The task is to find, among 13 crystals that contain aluminium, a crystal whose Debye temperature is 387.9 K to within 20.0 K. The Debye temperature is computed with PET-OMat-S+D3(BJ) in UPET, one crystal after another.

As a guide we use the mean atomic mass, known for all candidates and listed below.

| candidate | mean atomic mass (u) |
|---|---|
| AlInBi2 (P-4m2) | 139.94 |
| Al2In4SbAs5 (Cm) | 84.13 |
| Al4AsP3 (P-43m) | 34.47 |
| Al3In3SbAs3P2 (P31m) | 69.49 |
| AlGaCuAgTe4 (I-4) | 97.32 |
| AlInAsP (P3m1) | 61.92 |
| Sc2AlInN4 (R-3m) | 35.97 |
| Al6TeO12 (R-3) | 25.34 |
| Sc2AlInN4 (P4/mmm) | 35.97 |
| AlInCu2O4 (R-3m) | 41.61 |
| Al2InSbAs2 (I-4m2) | 73.40 |
| GaAlN2 (P3m1) | 31.18 |
| Al4AsP3 (Amm2) | 34.47 |

Among crystals that contain aluminium, a higher mean atomic mass has so far mostly gone with a lower Debye temperature. This guides the choice of the next candidate.

Our first candidate, AlGaCuAgTe4, gives 192.7 K.

The result is below target, so Al3In3SbAs3P2, with a lower mean atomic mass of 69.49 u, is next. It gives 293.4 K.

The linear estimate through the last two points is a mean atomic mass of about 43.37 u. We calculate AlInCu2O4, whose mean atomic mass of 41.61 u is closest, and get 399.9 K.

The search ends here, since this is the crystal we wanted.